Among 12 crystals of space group Cmmm, we look for a formation energy of −2.52 eV/atom within 0.06 eV/atom. Candidates are run one after another, with PBEsol in Quantum ESPRESSO 7.5. Earlier calculations give the mean nearest-neighbour distance of each candidate. They are listed below.

| candidate | mean nearest-neighbour distance (Å) |
|---|---|
| TaCrO4 | 1.974 |
| SrCd2S3 | 2.613 |
| AgRu | 2.667 |
| Hf3TiB4 | 2.330 |
| Ba2Pd5Pt5 | 2.766 |
| VSeO | 2.098 |
| FeNi2Pt | 2.560 |
| Al4NiCuPt2 | 2.548 |
| MnZnCl2F2 | 2.205 |
| Ti3NbCo12 | 2.486 |
| Ga3Ni5 | 2.435 |
| SrFe2O3 | 2.015 |

Earlier results for crystals of space group Cmmm show that a larger mean nearest-neighbour distance mostly goes with a higher formation energy. This guides the choice. We calculate Ga3Ni5 first and get −0.41 eV/atom. Above target. SrFe2O3 has a smaller mean nearest-neighbour distance, 2.015 Å, and gives −1.62 eV/atom. Since the result is too high, the next candidate has a smaller mean nearest-neighbour distance: TaCrO4, at 1.974 Å, giving −2.50 eV/atom. That matches −2.52 eV/atom. The search ends after three runs.